To answer at which biaxial strain in the (110) plane the Drude plasma energy of W (bcc) reaches 7.71 eV within 0.01 eV, runs with PBEsol in FLEUR MaX-R8.1 are carried out. Only the settings 0, +0.75, +1.5 and +2.25 % were available for the runs.

Starting at +1.5 %, the calculation gives 7.61 eV. One run does not reveal in which direction a higher value lies, so a second run is made at 0 %. The result is 7.81 eV. The last two runs, joined by a straight line, place the target at about +0.75 %. At +0.75 %, the nearest setting to that, the result is 7.71 eV. This is within the tolerance, so the search ends here.

All of the runs described so far are summarised below, in the sequence in which they were performed.

```
strain (%)  Drude plasma energy (eV)
1.5                             7.61
0                               7.81
0.75                            7.71
```